Finding the thickness of a film with (110) faces that gives In (bcc) its wanted mean nearest-neighbour distance

This search asks at which thickness of a film with (110) faces In (bcc) reaches a mean nearest-neighbour distance of 3.2428 Å, within 0.0020 Å. SevenNet with SevenNet-0 supplies the values. Only the settings 5.4, 10.8, 16.2 and 21.5 Å are available for a run, and the search stays within them.

The first run, at 10.8 Å, gives 3.2325 Å. We need a second point, because the value is too low and one run does not show the way. At 5.4 Å we get 3.2122 Å.

This moves away from the target. We therefore turn to the other side and try 16.2 Å, which yields 3.2422 Å. The search ends here, since the result matches 3.2428 Å within the tolerance.

The following table collects all the runs from this section in the order of calculation.

| thickness (Å) | mean nearest-neighbour distance (Å) |
|---|---|
| 10.8 | 3.2325 |
| 5.4 | 3.2122 |
| 16.2 | 3.2422 |